Question: which of these 15 crystals of three elements reaches an elastic constant C44 of 55.5 GPa, within 4.0 GPa? I answer it by calculating candidates one by one with PET-OMat-S in UPET.

The table below shows the volume per atom for every candidate, taken from earlier calculations.

\begin{tabular}{lrr}
\hline
candidate & structure & volume per atom (Å³) \\
\hline
Al4PN3 & R3m & 12.6 \\
Hg2SeS & I-42d & 28.8 \\
LiAlAg2 & Heusler & 15.9 \\
HfMoN2 & P312 & 11.0 \\
TiCrSb & P-62m & 17.6 \\
In2AgSn & P4/mmm & 24.8 \\
Fe2CoNi2 & R3m & 11.1 \\
LiScTa & P6\_3/mmc & 18.5 \\
InAuPd2 & P3m1 & 17.8 \\
Ti2NiCu & P4/nmm & 13.9 \\
HoRu2Sn2 & I4/mmm & 21.6 \\
NiCuRu & I4mm & 12.2 \\
NbReW2 & P4mm & 16.4 \\
Mn3Al2Co3 & P-4m2 & 12.2 \\
MgIr3N & Pm-3m & 13.8 \\
\hline
\end{tabular}

I choose using a trend from earlier results for crystals of three elements: where the volume per atom is larger, the elastic constant C44 is mostly lower. For MgIr3N, my first candidate, I obtain 72.3 GPa. The value is too high, so the next candidate is LiAlAg2, with a larger volume per atom of 15.9 Å³. It yields 54.7 GPa. That is within tolerance: 54.7 GPa for LiAlAg2. I made two runs to get here.